## Identification of a crystal with a given minimum direct gap among crystals that contain titanium

The search concerned 8 crystals that contain titanium. A minimum direct gap of 0.459 eV, with a tolerance of 0.050 eV, was to be found, and the candidates were calculated one at a time at the rVV10 level with Quantum ESPRESSO.

Known values of the mean atomic mass for the candidates are listed as follows.

```
candidate     structure  mean atomic mass (u)
TiSi2O6            C222                    22
Sc2TiPbO6           R32                    44
Hf3TiS8           P-3m1                    70
TiPtSi     half-Heusler                    90
TiCoSb     half-Heusler                    76
TiWO5              I4mm                    45
BaSrTi2O6         Fm-3m                    42
BaCaTi2O6        P4/mmm                    37
```

For crystals that contain titanium, it was found earlier that the minimum direct gap is mostly smaller where the mean atomic mass is higher. This trend is used in selecting candidates. A first calculation for BaCaTi2O6 gave 2.033 eV. A result above the target was obtained, so Hf3TiS8 was selected, having a higher mean atomic mass of 70 u. The calculation gave 0.449 eV. This crystal meets the tolerance and is recorded as the result of the search, which required two runs.